# Finding a crystal with a chosen transverse speed of sound among crystals of space group Cmcm

The aim is to find, among 9 crystals of space group Cmcm, one with a transverse speed of sound of 2.35 km/s within 0.10 km/s. Candidates are calculated one at a time with r2SCAN in the unnamed plane-wave code. The mean nearest-neighbour distance of every candidate is known from previous calculations and is tabulated as follows.

```
candidate  mean nearest-neighbour distance (Å)
Li2In                                   2.8187
Zr3AlN                                  2.3953
Al2Ru                                   2.5684
ThPt                                    3.0059
MoO3                                    1.7646
Hf3AlN                                  2.3635
WO3                                     1.7969
ThAu                                    3.0186
MgGe2O5                                 1.8575
```

The choice is guided by earlier results for crystals of space group Cmcm: in these, a larger mean nearest-neighbour distance mostly accompanies a lower transverse speed of sound. The first candidate is WO3, whose transverse speed of sound comes out as 3.17 km/s. This is too high, so a crystal with a larger mean nearest-neighbour distance is taken next: Zr3AlN, whose mean nearest-neighbour distance is 2.3953 Å. It gives 4.04 km/s. Against the rule of thumb, Zr3AlN lies further from the target. Other factors besides the mean nearest-neighbour distance evidently play a part, and the search goes on. As the value is above the target, ThAu is tried next, having a larger mean nearest-neighbour distance (3.0186 Å). It yields 1.31 km/s. By a linear estimate from the last two results, the target corresponds to a mean nearest-neighbour distance of about 2.7812 Å. The nearest remaining candidate is Li2In, at 2.8187 Å. It gives 2.36 km/s. This matches the target of 2.35 km/s within the tolerance, so the search is complete.